Among 9 crystals that contain nickel, we want one whose density is 5.92 g/cm³, within 0.10 g/cm³. The density is calculated for each candidate in turn, with r2SCAN+rVV10 in the unnamed code. The table gives the mean atomic mass of each candidate, which is known in advance.

```
candidate,structure,mean atomic mass (u)
Ni6MoSi6,P6/mmm,47.4
Al3CoNiCu,Amm2,43.7
TaNi6Si4,P-6m2,58.7
ZrTiNi2Ge2,P-4m2,67.0
TiZn2Ni2SiO8,Imm2,32.3
Ni3Si,Cu3Au type,51.0
YNiSb,half-Heusler,89.8
NiPdB,P4/nbm,58.6
In2NiF4,I4/mmm,52.0
```

The choice is guided by earlier results for crystals that contain nickel, where a higher mean atomic mass usually came with a higher density.

The first candidate is TaNi6Si4, and its density comes out at 8.38 g/cm³.

Above target, so on to TiZn2Ni2SiO8, where the mean atomic mass is lower (32.3 u). It gives 5.41 g/cm³.

Below target, so on to Ni6MoSi6, where the mean atomic mass is higher (47.4 u). It gives 6.85 g/cm³.

From the last two runs, a linear estimate suggests a mean atomic mass near 37.6 u. Al3CoNiCu is closest among the rest at 43.7 u, and it comes out at 5.94 g/cm³.

That matches the target of 5.92 g/cm³, and the search ends with this crystal.